## Which pressure brings AlGaCO (R3m) to the wanted volume per atom?

We look for the pressure at which the volume per atom of AlGaCO (R3m) reaches 10.86 Å³, within 0.10 Å³, and answer this with PBEsol calculations in the unnamed plane-wave code. We restrict the search to 0, 5, 10 and 20 GPa, since the setup allows runs at these settings only.

We start at 0 GPa and get 11.94 Å³. The current value is too high, and pressure lowers the volume per atom. The next run therefore uses 5 GPa and returns 11.49 Å³. Drawing a straight line through the last two results, we expect the target at about 12.0 GPa. The closest setting we can use is 10 GPa, which gives 11.13 Å³. The direction is right and the step too small. We go on to 20 GPa and get 10.56 Å³. Neither 10 GPa nor 20 GPa reaches the tolerance, although 10.86 Å³ lies between their results. The search therefore stops with 10 GPa as the nearest setting, giving 11.13 Å³, and estimates by a straight line that the target falls at about 14.7 GPa.